**A screen of crystals of four elements for a chosen volume per atom**

The aim was to identify which of 13 crystals of four elements had a volume per atom of 23.5 Å³ within 0.3 Å³. Candidates were calculated one after the other with PBE+U in VASP 6.6.1.

The table below gives the known mean atomic mass of each candidate.

| candidate | structure | mean atomic mass (u) |
|---|---|---|
| KGd2CuS4 | Cmcm | 68.17 |
| Mg2NiRhO5 | Cc | 32.25 |
| FeCo2As2O9 | I4cm | 33.40 |
| Ba3ScVO6 | C2/c | 54.90 |
| Cs2NiAgF6 | R-3m | 54.64 |
| V9CrO15F5 | Amm2 | 28.18 |
| Na2ZnCr2O6 | Fdd2 | 28.30 |
| LiV4Bi5O18 | Cm | 55.13 |
| LiCr3Co2O8 | R3m | 29.20 |
| Sr4FeWO8 | Cmmm | 51.30 |
| Ba2FeHg2F10 | C2/m | 61.44 |
| Ba2NiB2O6 | C2/m | 41.00 |
| Li2Mn3CuO8 | R-3m | 26.45 |

Earlier results for crystals of four elements showed that those with a higher mean atomic mass mostly had a larger volume per atom. This trend guided the choice of candidates.

We began with Na2ZnCr2O6, which gave 14.8 Å³.

Since the value fell short of the target, the next candidate was chosen with a higher mean atomic mass. The calculation for Ba2FeHg2F10 (61.44 u) yielded 16.1 Å³.

This result was too low, so a crystal with a higher mean atomic mass was taken next: KGd2CuS4, with 68.17 u, gave 23.7 Å³.

With 23.7 Å³, KGd2CuS4 satisfied the target, and the search ended after three runs.